**Dependence of the mean nearest-neighbour distance of PdPtSiGe (Pmc2_1) on the strain along [001] under uniaxial stress**

For PdPtSiGe (Pmc2_1), the strain along [001] under uniaxial stress is varied until the calculated mean nearest-neighbour distance equals 2.4665 Å within 0.0005 Å. All runs use r2SCAN in VASP 6.6.1. Calculations are available only at the settings -0.8, 0, +0.8 and +1.6 %.

The first run, at -0.8 %, gives 2.4568 Å. The value so far is too low. Since stretching a crystal usually moves its atoms apart, the next run used 0 %, which gave 2.4604 Å.

A linear estimate from the last two results places the target near +1.36 %. The closest setting that can be used is +1.6 %, and it yields 2.4664 Å. This is close enough to the target of 2.4665 Å, and the search stops.